# Progress report: searching crystals of three elements for a chosen minimum direct gap

This search covers 15 crystals of three elements. The aim is a minimum direct gap of 2.870 eV, with a tolerance of 0.050 eV, and the minimum direct gap is computed with TPSS in VASP 6.6.1 for one candidate at a time. Before these calculations, the structures had already been relaxed with PBE+D3(BJ). Below is the mean atomic mass of each candidate, which is available before any of the new calculations.

| candidate | mean atomic mass (u) |
|---|---|
| AlB7N8 (Pmm2) | 13 |
| MoSeS (R3m) | 69 |
| MoSeS (P-6m2) | 69 |
| WMoTe4 (P-6m2) | 132 |
| CrTeO6 (Pm) | 34 |
| Mo2SeS3 (Imm2) | 61 |
| SnPbAs2 (R3m) | 119 |
| Mo2TeSe3 (Pmn2_1) | 93 |
| WMoSe4 (P-6m2) | 99 |
| WSeS (P-6m2) | 98 |
| ZrSeS (P3m1) | 67 |
| GaInSe2 (R3m) | 86 |
| SbSI (P2_1/m) | 94 |
| HgICl (P-4m2) | 121 |
| SnSeS (C2/m) | 77 |

Among crystals of three elements, a higher mean atomic mass has mostly gone together with a smaller minimum direct gap in earlier results. That trend helps decide which candidate to try next. The search begins with WSeS, with a minimum direct gap of 0.972 eV. The target lies higher, so we went to a crystal with a lower mean atomic mass: AlB7N8, at 13 u, which gives 2.873 eV. This is within the tolerance, so this crystal is the one sought.